At which share of Te replaced by S does the mean nearest-neighbour distance of HgTe (zinc blende) come to 2.657 Å, within 0.010 Å? LDA calculations in CP2K were used to find out. Only the settings 0, 25, 50, 75 and 100 % were available for runs.

The search started at 0 %, which gave 2.804 Å. The initial setting was at one end of the range, and the result was too high. All remaining candidates lay on one side of it. The next run used 50 % and gave 2.617 Å. A run at 25 %, between 0 % and 50 %, was made next because the target lay between their results. It gave 2.655 Å. This was within the tolerance, and the search ended after three runs.